The aim is to find, among 8 crystals that contain manganese, one with a maximum atomic spin moment of 4.002 μB within 0.060 μB. Candidates are calculated one by one using RPBE in VASP. Structural relaxation was carried out separately, using PBEsol, before the properties were calculated. The candidates and their density of states near the Fermi level, as found in earlier calculations, are as follows.

```
candidate          DOS within 0.2 eV of the Fermi level (states/eV per atom)
Mn2NiAuSb2 (R3m)                                                       0.260
Mn2NiCuSb2 (R3m)                                                       0.367
Mn2NiAgSb2 (R3m)                                                       0.296
Mn3Ni2AgP3 (Amm2)                                                      0.638
LuMnRh2 (Heusler)                                                      0.453
MnRh2Ge (Heusler)                                                      0.490
MnFe2Co (P4mm)                                                         0.688
MnRh2Sn (Heusler)                                                      0.472
```

Among crystals that contain manganese, a higher density of states near the Fermi level has mostly gone with a smaller maximum atomic spin moment in earlier results. The search uses this to decide which candidate to try.

The first candidate is MnRh2Ge, with a calculated maximum atomic spin moment of 3.678 μB. The result lies below the target. We therefore move to a lower density of states near the Fermi level and try LuMnRh2 (0.453 states/eV per atom), which gives 3.760 μB. From the last two results, a linear estimate places the target at about 0.344 states/eV per atom in density of states near the Fermi level. Among those left, Mn2NiCuSb2 is nearest, with 0.367 states/eV per atom, and returns 3.903 μB. The last two results, joined by a straight line, indicate a density of states near the Fermi level of around 0.307 states/eV per atom. The closest candidate still available is Mn2NiAgSb2 (0.296 states/eV per atom). Its result is 4.031 μB. This is the crystal the search was looking for, so it ends here.